# Finding the biaxial strain in the (0001) plane that gives La4Y2O9 (R3) a chosen band gap

For La4Y2O9 (R3), we search for the biaxial strain in the (0001) plane that brings the band gap to 3.90 eV, accepting any result within 0.01 eV. All runs use PBEsol in Quantum ESPRESSO 7.5. Runs are available at -1, -0.5, 0, +0.5 and +1 % and at no other settings.

At 0 %, the starting point, the calculation yields 3.95 eV.

Since the result is above the target and one run gives no direction, we add a run at −0.5 %, which yields 3.98 eV.

From the last two results, a linear estimate places the target at roughly +0.83 %. The run at +1 %, the nearest available setting, yields 3.89 eV.

With this result inside the tolerance, we stop after three runs.